To identify which of 11 crystals that contain gallium has a band gap of 0.637 eV, within 0.040 eV, candidates are calculated singly with PBE+D3 in GPAW. For each candidate, the volume per atom from previous calculations is given in the table below.

| candidate | structure | volume per atom (Å³) |
|---|---|---|
| GaAlAs2 | P-4m2 | 23.3 |
| Ga2AsP | P2/m | 22.4 |
| GaIn3TeSe3 | P3m1 | 30.2 |
| AlGaIn2As4 | Pmm2 | 25.9 |
| GaBPN | R3m | 12.1 |
| MgGa3InCdO8 | R3m | 11.9 |
| GaInSbAs | Pmm2 | 29.1 |
| LiGaO2 | P4/mmm | 8.6 |
| AlGaInAs3 | P3m1 | 25.1 |
| Ga2AsP | P-4m2 | 22.2 |
| AlGaIn2As2P2 | Pmm2 | 24.4 |

Among crystals that contain gallium, those with a larger volume per atom have mostly had a smaller band gap in earlier results, and the search uses this as a guide. Candidate 1 is GaInSbAs, and the result is 0.000 eV. Too low. Moving to a smaller volume per atom, the next candidate is Ga2AsP (P-4m2) (22.2 Å³), with a result of 0.899 eV. From a straight line through the last two results, the target corresponds to a volume per atom of about 24.2 Å³. The nearest candidate left is AlGaIn2As2P2, with 24.4 Å³. It gives 0.627 eV. The search ends here, since this crystal meets the target within the tolerance.